For 14 films with (010) faces, the ionisation energy is not yet known. The crystal that reaches 6.452 eV, within 0.100 eV, is located by calculating the candidates successively with HSE06@PBE in GPAW. These calculations start from structures that had been relaxed with r2SCAN.

Earlier calculations provide the band gap for every candidate. These values are given in the following table.

| candidate | crystal structure | film | band gap (eV) |
|---|---|---|---|
| LaTaO4(010) | P2/c | 17.0 Å | 5.9 |
| AlAgO2(010) | Pna2_1 | 10.3 Å | 2.2 |
| Si2SnN4(010) | P2_1/m | 6.1 Å | 1.8 |
| Al4SbAs3(010) | Cm | 8.2 Å | 1.7 |
| LiHC2O2(010) | P-1 | 14.1 Å | 4.5 |
| Cd2HgTe2S(010) | Imm2 | 4.5 Å | 1.9 |
| Ga3As2P(010) | Imm2 | 11.8 Å | 1.6 |
| Li3Al2GaO6(010) | C2/m | 12.8 Å | 5.2 |
| Al2PN(010) | Cm | 5.2 Å | 2.7 |
| Si3Ge(010) | Pmc2_1 | 20.1 Å, H-capped | 1.2 |
| Zn3SeS2(010) | Imm2 | 5.8 Å | 3.1 |
| TlBS3(010) | P2_1/c | 17.6 Å | 2.7 |
| NaMoO3F(010) | P2_1/m | 7.4 Å | 5.1 |
| InAlN2(010) | Cm | 8.3 Å | 2.1 |

For films with (010) faces, previous results indicate that the ionisation energy is mostly higher where the band gap is larger. The choice of the next candidate is based on this trend.

For InAlN2(010), the first candidate, the calculation yields 6.085 eV. As the result falls short of the target, the next candidate should have a larger band gap. Al2PN(010), with 2.7 eV, gives 6.117 eV. This is too low, so a crystal with a larger band gap is taken next: LiHC2O2(010), whose band gap is 4.5 eV. It gives 7.245 eV. On a linear estimate from the two most recent results, the target corresponds to a band gap near 3.2 eV. The closest remaining candidate is Zn3SeS2(010), at 3.1 eV. Its result is 6.436 eV. The search thus ends with this crystal, whose value matches the target of 6.452 eV within the tolerance.